Using PBE in CP2K, we look for the biaxial strain in the (001) plane at which the band gap of YScInN3 (Imm2) comes to 1.136 eV, with a tolerance of 0.010 eV. The calculations use crystal structures that we relax beforehand with PBEsol. The calculations are possible at -2.4, -1.6, -0.8 and 0 % and at no other setting.

The first run, at 0 %, gives 1.172 eV. I start at one end of the range, and the result is too high. This leaves settings on one side only. With -1.6 %, the value becomes 1.052 eV. From a linear estimate based on the last two runs, we expect the target near -0.48 %. We run at -0.8 %, the closest available setting, and obtain 1.134 eV. The result falls within the tolerance, so no further run is needed.